### Finding the biaxial strain in the (0001) plane at which HfS2 (CdI2 type) reaches a target electronic permittivity

The aim was to find the biaxial strain in the (0001) plane that brings the electronic permittivity of HfS2 (CdI2 type) to 10.0, within a tolerance of 0.1, on the basis of PBE+D3(BJ) calculations carried out in VASP 6.6.1. Runs can be carried out only at -3.6, -2.4, -1.2 and 0 %, with no intermediate settings.

At 0 %, the initial run returns 9.0. With the first run placed at one end of the range of settings and its result too low, all remaining candidates lie on a single side. Among them, -2.4 % comes next, and it gives 10.0. The result lies close enough to 10.0 to fall within the tolerance, and no further runs are needed.